Calculations with PBEsol in VASP are made one candidate at a time to find which of 10 crystals of space group P6/mmm that contain manganese has a degree of spin polarisation near the Fermi level of 38 %, within 1 %.

Values of volume per atom for all candidates are available from previous calculations:

| candidate | volume per atom (Å³) |
|---|---|
| TaMn2B6 | 7.908 |
| LaMn2Ni3 | 14.662 |
| Mn3ZnGe2 | 14.429 |
| LaMn2Ag3 | 19.188 |
| Li3LaMn2 | 18.681 |
| Mn3Ge2Pb | 15.782 |
| LaMn2Co3 | 14.112 |
| Mn3CdGe2 | 15.787 |
| LaMn3Si2 | 15.098 |
| Mn3Ge2Sn | 15.409 |

Among crystals of space group P6/mmm that contain manganese, those with a larger volume per atom have mostly had a higher degree of spin polarisation near the Fermi level in earlier results, and the search uses this as a guide.

The first candidate is LaMn2Ag3, with a calculated degree of spin polarisation near the Fermi level of 43 %. Since the value exceeds the target, a crystal with a smaller volume per atom is chosen next. This is Li3LaMn2, at 18.681 Å³, which gives 38 %. This crystal therefore meets the criterion, and the search stops after two runs.